Goal: among 12 crystals that contain indium, one with a density of 6.0 g/cm³, within 0.2 g/cm³. Candidates run one by one with WC in SIESTA.

Candidates and their known mean atomic mass:

```
candidate   structure  mean atomic mass (u)
YScGaInN4        P2/m                 46.80
GaIn3P4           R3m                 67.26
InSe           I4/mcm                 96.90
Al2Ga3InP6       P3m1                 46.98
ScInN2           C2/m                 46.95
RbInS2         I4/mcm                 66.10
Lu2Al3In3        Pmm2                 96.92
In6AsP5          C222                 76.56
Ga3In2As5        Imm2                 81.34
In4AgAu        P4/mmm                127.35
InAuO          P4/mmm                109.26
Lu2Ga3In3        Pmm2                112.95
```

Earlier results for crystals that contain indium show that those with a higher mean atomic mass mostly have a higher density. This guides the choice.

1. Run 1 is GaIn3P4, with density at 4.5 g/cm³.
2. The result is too low, so Ga3In2As5 follows, its mean atomic mass higher at 81.34 u. Result 5.3 g/cm³.
3. By a straight line through the last two points, the target lies near 93.66 u in mean atomic mass. InSe (96.90 u) is nearest and gives 6.0 g/cm³.

It is within tolerance, so this is the crystal sought.